### Share of Sb replaced by As as a control parameter for the formation energy of GaIn4Sb5 (Imm2)

Calculations with MACE-MPA-0+D3(BJ) in MACE 0.3.16 are used to find the share of Sb replaced by As at which the formation energy of GaIn4Sb5 (Imm2) is -0.20 eV/atom, within 0.01 eV/atom. Runs can be performed at 0, 40, 60, 80 and 100 % and at no other settings.

The first run, at 0 %, gives -0.05 eV/atom. The search began at an extreme of the available settings. The value obtained there was too high, which leaves only settings on one side. Of these, 60 % is taken next and gives -0.13 eV/atom. The value moved towards the target but not far enough. Continuing in the same direction, the run at 80 % gives -0.17 eV/atom. The straight line through the two most recent results meets the target at roughly 95 %. At 100 %, the nearest setting that can be used, the calculation gives -0.20 eV/atom. With this result inside the tolerance, the search ends.